The question in this part is which of 10 crystals of two elements has a volume per atom of 27.44 Å³, within 0.20 Å³, where the volume per atom is calculated for one candidate at a time with EAM in LAMMPS.

The following table gives the mean atomic mass of each candidate, which was known before the search.

```
candidate   structure  mean atomic mass (u)
Al2Ni           P-3m1                    38
WMo2           I4/mmm                   125
TiW              P3m1                   116
FeW         CsCl type                   120
Al6Cu             R-3                    32
Cu5Pt            C2/m                    85
CoAg2        fluorite                    92
Fe3Co           Fm-3m                    57
AlPb3      Cu3Au type                   162
NiPd           P4/mmm                    83
```

Earlier results for crystals of two elements show that those with a higher mean atomic mass mostly also have a larger volume per atom, and this trend was used to guide the choice of candidates.

The first candidate is NiPd, whose volume per atom comes out as 13.13 Å³. Since the result is too low, I chose a crystal with a higher mean atomic mass next, namely AlPb3 (162 u), and it gives 27.37 Å³. As this falls within the allowed deviation from 27.44 Å³, this crystal is the one that was sought, and the search stopped here.